Among 10 crystals that contain molybdenum, a crystal with an elastic constant C44 of 117 GPa, within 5 GPa, is sought. The candidates are calculated individually with PET-OMAD-S in UPET.

Earlier calculations provide the volume per atom for every candidate, as given in the following table.

```
candidate    structure  volume per atom (Å³)
Na2ZrMoO6           R3                  12.1
AlRh2Mo         P4/mmm                  13.7
WMoB4             R-3m                   9.0
ZrMo2      cubic Laves                  17.8
HfMo2      cubic Laves                  17.5
Ta2Mo        CdI2 type                  16.8
HfMo2N3          P-3m1                  10.4
HfTiMoN3          P3m1                  10.2
GaMoSi          P3_212                  14.0
Rb2MoO4         spinel                  19.3
```

For crystals that contain molybdenum, previous results indicate that the elastic constant C44 is mostly lower where the volume per atom is larger. The choice of candidates is guided accordingly. Calculation begins with ZrMo2, which gives 42 GPa. Being too low, the last result points to a smaller volume per atom. GaMoSi, with 14.0 Å³, is calculated next and gives 102 GPa. Drawing a straight line through the last two points gives a volume per atom of approximately 13.0 Å³. Among the candidates not yet calculated, AlRh2Mo (13.7 Å³) is nearest, and it gives 159 GPa. The search is concluded without success. On the evidence so far, and following the rule that directed the search, a volume per atom between 13.7 Å³ and 14.0 Å³ would be required. No candidate yet untried lies in that interval. The result nearest to it was 102 GPa, obtained for GaMoSi.